Screening crystals of space group Cm for a given band gap

To find a band gap of 3.16 eV, within 0.10 eV, among 11 crystals of space group Cm, I ran PBEsol calculations in VASP for one candidate after another.

The table below gives the volume per atom of the candidates, taken from earlier calculations.

```json
[
  {"candidate": "Ga3AlN4", "volume per atom (Å³)": 11.12},
  {"candidate": "K2AuH3", "volume per atom (Å³)": 17.28},
  {"candidate": "NbSb", "volume per atom (Å³)": 21.37},
  {"candidate": "Si5Ge11", "volume per atom (Å³)": 21.79},
  {"candidate": "ScAl7N8", "volume per atom (Å³)": 10.89},
  {"candidate": "GaAlN2", "volume per atom (Å³)": 10.92},
  {"candidate": "MgZn3O4", "volume per atom (Å³)": 11.84},
  {"candidate": "Al3Cu2", "volume per atom (Å³)": 14.50},
  {"candidate": "SnO", "volume per atom (Å³)": 18.38},
  {"candidate": "SiGe3", "volume per atom (Å³)": 22.03},
  {"candidate": "Ga3InP4", "volume per atom (Å³)": 21.36}
]
```

Among crystals of space group Cm, a larger volume per atom has generally gone together with a smaller band gap in earlier results. The selection here is guided accordingly. Starting with Si5Ge11, the result is 0.30 eV. That is too low, so the next candidate should have a smaller volume per atom: MgZn3O4, at 11.84 Å³. It gave 1.24 eV. Too low, so GaAlN2 was next, as its volume per atom of 10.92 Å³ is smaller. The result was 2.93 eV. Since the result is below the target, I chose a crystal with a smaller volume per atom, namely ScAl7N8 (10.89 Å³), which gave 3.94 eV. I have to report that the search did not turn up the crystal. From the data collected so far, and following the selection rule, its volume per atom ought to lie between 10.89 Å³ and 10.92 Å³. No candidate that has not yet been tried sits in that window. For reference, the closest result was 2.93 eV for GaAlN2.